Goal: the share of As replaced by P at which the mean nearest-neighbour distance of Al2SbAs (R3m) reaches 2.484 Å, within 0.004 Å. Calculations with PET-OMat-S in UPET 0.3.1 answer this. At present, runs can be done only at 0, 33.3, 66.7 and 100 %.

Starting at 33.3 % gives 2.500 Å. The value is too high. With one run the direction is unknown, so we try 0 %, which gives 2.541 Å.

That step increased the distance to the target. The next run, at 66.7 % on the other side, gives 2.482 Å. The target, 2.484 Å, is met within tolerance. Search complete. By interpolation, the value would be exactly 2.484 Å at about 63.0 %.